Calculations with EAM in LAMMPS were used to find at which biaxial strain in the (001) plane the density of FeCoNi (Amm2) came to 8.457 g/cm³, within 0.020 g/cm³. At no setting other than -3, -1.5, 0 and +1.5 % was a run possible.

The first run, at 0 %, gave 8.584 g/cm³.

The value so far was too high. Since stretching a crystal usually lowers its density, the next run used +1.5 %, which gave 8.460 g/cm³.

At +1.5 % the value of 8.460 g/cm³ met the target, and the search ended after two runs.